# The Fermi velocity of Ti2SiGe (C2/m) as a function of biaxial strain in the (010) plane: locating the target

This part of the work searches over biaxial strain in the (010) plane for Ti2SiGe (C2/m) until its Fermi velocity matches 3.685 ×10⁵ m/s to within 0.010 ×10⁵ m/s, using RPBE calculations in GPAW. All geometries come from an earlier relaxation with PBEsol. Runs are only possible at -3.6, -2.4, -1.2 and 0 %.

First up is the run at 0 %, which gives 3.573 ×10⁵ m/s. A value that is too low from the very end of the range narrows things down to one side. Our next run therefore used -2.4 %, and it returned 3.804 ×10⁵ m/s. Following a straight line through the last two runs, the target should be near -1.2 %. At -1.2 %, the nearest setting available, we get 3.691 ×10⁵ m/s. This is close enough to the target of 3.685 ×10⁵ m/s, and we stop after three runs.

All runs from this round are collected below, oldest first.

```json
[
  {"strain (%)": 0, "mean Fermi velocity (×10⁵ m/s)": 3.573},
  {"strain (%)": -2.4, "mean Fermi velocity (×10⁵ m/s)": 3.804},
  {"strain (%)": -1.2, "mean Fermi velocity (×10⁵ m/s)": 3.691}
]
```